Search for a target ionisation energy among films with (110) faces

The ionisation energy of 13 films with (110) faces is calculated one candidate after another with PBE+D3(BJ) in GPAW 26.7.0, until one is within 0.09 eV of 5.25 eV. The crystal structures had been relaxed with PBEsol before these calculations.

The following table gives the band gap of every candidate. These values come from earlier calculations.

```
candidate     crystal structure             film  band gap (eV)
AlCuTe2(110)              I-42d            8.5 Å           0.86
InCuSe2(110)              I-42d           10.2 Å           0.57
GaSb(110)           zinc blende            8.6 Å           0.55
GaP(110)            zinc blende           11.6 Å           1.18
GaCuSe2(110)              I-42d            5.9 Å           0.62
Mg2Si(110)         antifluorite           11.2 Å           0.16
Mg2Sn(110)         antifluorite            4.8 Å           0.53
C(110)                  diamond  5.0 Å, H-capped           2.34
ZnS(110)            zinc blende            5.7 Å           2.43
KF(110)               rock salt           20.6 Å           4.71
Zn2GeO4(110)              I-42d           12.6 Å           2.06
CsCl(110)             CsCl type           23.0 Å           4.51
AlSb(110)           zinc blende           17.4 Å           0.66
```

The choice was guided by earlier results for films with (110) faces, in which a larger band gap mostly comes with a higher ionisation energy.

The search begins with GaSb(110), which gives 4.52 eV.

Too low a value calls for a larger band gap. The next candidate, GaP(110) with 1.18 eV, gives 5.28 eV.

The search ends here, as this crystal fits the target. In total, two runs were made.